Setting pressure to reach a chosen lattice parameter c in Co2NiSi6 (P-3m1)

The aim is to find the pressure at which Co2NiSi6 (P-3m1) attains a lattice parameter c of 9.25 Å (tolerance 0.01 Å). Calculations with SevenNet-0 in SevenNet are used to answer this. The admissible settings are limited to 0, 4, 8, 12 and 16 GPa.

The first run, at 0 GPa, gives 9.31 Å. At this stage the result is too high. It is known that pressure usually shortens the lattice parameters. The search therefore moves to 4 GPa, where the value is 9.24 Å. This meets the target within the tolerance. The search concludes after two runs. Interpolation between the calculated points gives about 3.43 GPa for a value of exactly 9.25 Å.